**Search among crystals of three elements for a target maximum zone-centre phonon frequency without LO shift**

Which of 10 crystals of three elements has a maximum zone-centre phonon frequency without LO shift of 535.8 cm⁻¹, within 10.0 cm⁻¹? The maximum zone-centre phonon frequency without LO shift is calculated with SevenNet-l3i5 in SevenNet, one candidate at a time.

Earlier calculations give the mean nearest-neighbour distance of each candidate:

| candidate | structure | mean nearest-neighbour distance (Å) |
|---|---|---|
| V6AlIn | Pm-3 | 2.4071 |
| ZrMoN2 | P-6 | 2.1482 |
| Al3Ni2Rh | P-3m1 | 2.5301 |
| CuAgF2 | P4/mmm | 2.4002 |
| HfTi2N3 | P-3m1 | 2.1672 |
| GaCuSe2 | I-42d | 2.4390 |
| Ge2Pb5C3 | P3m1 | 2.5244 |
| MgCdF4 | Cmmm | 2.0632 |
| CoCu2Au | F-43m | 2.5896 |
| AlCoCu | half-Heusler | 2.4000 |

Previous results on crystals of three elements indicate that the maximum zone-centre phonon frequency without LO shift is mostly lower when the mean nearest-neighbour distance is larger. This trend directs the search. First, ZrMoN2 is calculated. Result: 652.2 cm⁻¹. Too high. A crystal with a larger mean nearest-neighbour distance is chosen, HfTi2N3 (2.1672 Å), and gives 542.5 cm⁻¹. This crystal is the one sought, and the search stops after two runs.